Which of these 10 crystals that contain phosphorus reaches a shear modulus of 20 GPa, within 1 GPa? Candidates are calculated singly with GFN1-xTB in tblite 0.8.0. Below, mean nearest-neighbour distance for each candidate, taken from earlier calculations.

\begin{tabular}{lrr}
\hline
candidate & structure & mean nearest-neighbour distance (Å) \\
\hline
AlGa2P3 & P3m1 & 2.4203 \\
Al4As3P & P3m1 & 2.3982 \\
B4SbP3 & P-43m & 2.0217 \\
Al2InP3 & P3m1 & 2.4236 \\
Al2GaAs2P & Cm & 2.3973 \\
Al5InAs2P4 & P1 & 2.4000 \\
Ga5As2P3 & R3m & 2.4534 \\
Al6P5N & C222 & 2.2699 \\
In3AsP2 & P-4m2 & 2.5905 \\
In4AsP3 & Pm & 2.5875 \\
\hline
\end{tabular}

Guide: in earlier results for crystals that contain phosphorus, the shear modulus is mostly lower where the mean nearest-neighbour distance is larger.

The search begins with B4SbP3, giving 115 GPa.

The result is above the target, so we move to a larger mean nearest-neighbour distance and take In4AsP3, at 2.5875 Å. Result: 22 GPa.

Too high, so the next pick has a larger mean nearest-neighbour distance: In3AsP2, 2.5905 Å, giving 19 GPa.

The search ends here: this crystal is the one sought, after three runs.